**Matching a target density within crystals of two elements**

Search among 12 crystals of two elements for a density of 4.9 g/cm³ within 0.2 g/cm³, calculating one candidate at a time with PBE in VASP.

Known mean atomic mass of the candidates:

```json
[
  {"candidate": "SnTe3", "structure": "P6/mmm", "mean atomic mass (u)": 125.38},
  {"candidate": "Al2Cl", "structure": "P4/mmm", "mean atomic mass (u)": 29.80},
  {"candidate": "BeH2", "structure": "rutile", "mean atomic mass (u)": 3.68},
  {"candidate": "NaZr", "structure": "zinc blende", "mean atomic mass (u)": 57.11},
  {"candidate": "Au2Os", "structure": "P6/mmm", "mean atomic mass (u)": 194.72},
  {"candidate": "LiCl", "structure": "Pm", "mean atomic mass (u)": 21.20},
  {"candidate": "BaNd", "structure": "rock salt", "mean atomic mass (u)": 140.79},
  {"candidate": "GaSe4", "structure": "Pm-3m", "mean atomic mass (u)": 77.12},
  {"candidate": "Al3As2", "structure": "R-3m", "mean atomic mass (u)": 46.16},
  {"candidate": "As2Se", "structure": "I4_1/amd", "mean atomic mass (u)": 76.27},
  {"candidate": "K3Ge", "structure": "Fm-3m", "mean atomic mass (u)": 47.48},
  {"candidate": "SnO3", "structure": "Im-3m", "mean atomic mass (u)": 41.68}
]
```

In earlier results for crystals of two elements, the density is mostly higher when the mean atomic mass is higher. This is used to pick candidates.

First candidate: K3Ge, density 2.0 g/cm³. That is too low, so the next candidate has a higher mean atomic mass: GaSe4, with 77.12 u. It gives 4.7 g/cm³. This crystal meets the target of 4.9 g/cm³ within tolerance. Search ends.